Using VASP with PBEsol, we searched for the biaxial strain in the (001) plane that brought the mean nearest-neighbour distance of PtSn4 (Ccce) to 2.7956 Å, within a tolerance of 0.0009 Å. Only the settings -2, -1, 0, +1 and +2 % were available for the calculations.

The starting point was −1 %, with a result of 2.7824 Å. Because stretching a crystal usually moves its atoms apart and the last result was too low, the search proceeded to 0 %. This run gave 2.7871 Å. A linear estimate from the last two runs placed the target near +1.8 %. The run at +2 %, the closest available setting, yielded 2.7952 Å. This met the target of 2.7956 Å within the tolerance, completing the search after three runs.